### Locating a target bulk modulus among crystals that contain carbon

The aim was to find which of 13 crystals that contain carbon has a bulk modulus of 394 GPa to within 10 GPa. Candidates were calculated one after another with SIESTA at the LDA level. Earlier calculations provide the volume per atom for every candidate. These values are given below.

```
candidate  structure  volume per atom (Å³)
CuTeCN        P6_3mc                 22.54
GePbC2         P-4m2                 14.74
Hf3AlC         Pm-3m                 16.85
TaC        rock salt                 10.73
ZrTaC2        P4/mmm                 11.53
Zr2PC         P4/mmm                 15.20
KC              Immm                 24.08
HfC        rock salt                 11.97
NbW3C4         Pm-3m                 10.30
MgSnSeC          R3m                 21.46
ZrWC2         P4/mmm                 11.12
Si3C5          P-43m                  9.06
TaNb3C4        Pm-3m                 10.84
```

Candidates were selected with the help of earlier results for crystals that contain carbon, which show that a larger volume per atom mostly coincides with a lower bulk modulus.

Initially, ZrWC2 was calculated, and its bulk modulus was found to be 323 GPa. As the value was too low, NbW3C4 was taken next because of its smaller volume per atom of 10.30 Å³. A value of 388 GPa was obtained. Since this result lies within the tolerance, the search was concluded with this crystal.